Task: among 11 crystals that contain tantalum, find one with a maximum zone-centre phonon frequency without LO shift of 825.81 cm⁻¹ to within 20.00 cm⁻¹. Candidates are calculated one after another with PET-OMAD-S in UPET.

Known mean atomic mass values for the candidates:

| candidate | mean atomic mass (u) |
|---|---|
| TaNi3 (I4/mmm) | 89.3 |
| TiTa2VC4 (P2/m) | 63.6 |
| Ta4C3N (Pm-3m) | 96.7 |
| Hf2TaC2N (P-3m1) | 96.0 |
| SrLi2Ta2S7 (I4/mmm) | 57.3 |
| TaW6 (Fmmm) | 183.4 |
| ScTaO4 (P2/c) | 48.3 |
| TiTaAlW (F-43m) | 109.9 |
| Ta3Nb3Al2 (R32) | 109.4 |
| Ta5NbC3 (P31m) | 114.9 |
| TaSi2Ge2C (Cm) | 65.7 |

Earlier results for crystals that contain tantalum show that those with a higher mean atomic mass mostly have a lower maximum zone-centre phonon frequency without LO shift, which helps pick the next candidate.

TiTa2VC4 goes first and gives 727.71 cm⁻¹. Below target. Next is ScTaO4, with a lower mean atomic mass (48.3 u). Result: 808.13 cm⁻¹. This one fits 825.81 cm⁻¹ within the tolerance, so the search ends here after two runs.